Runs with PBE in CP2K 2026.2 are to find the strain along [010] under uniaxial stress at which the transverse strain of FeOsSb3As (Pm) is -0.6 %, within 0.1 %. Choice of setting is restricted to -3, -1.5, +1.5 and +3 %.

At -3 % the result is 0.5 %. A crystal that is stretched in one direction usually shrinks across it. With the value too high, this points to +1.5 %, which gives -0.3 %. A straight line through the last two runs reaches the target near +3.2 %. The nearest available setting is +3 %, which gives -0.6 %. This lies within tolerance. No further runs are needed.